### The band gap of GaN (zinc blende) as a function of volume per atom

At which volume per atom does the band gap of GaN (zinc blende) reach 3.25 eV, within 0.02 eV? I answer this question with calculations using B3LYP in the unnamed code. Calculations are available only at the following settings: 11.215, 11.444, 11.673 and 11.902 Å³.

The run at 11.902 Å³, with which I began, gives 3.10 eV. I began at one end of the range of settings, and the result there was too low. All remaining candidates lie on the opposite side, so the second run uses 11.673 Å³. It gives 3.25 eV. This lies within the tolerance of the target, so I end the search here, after two runs.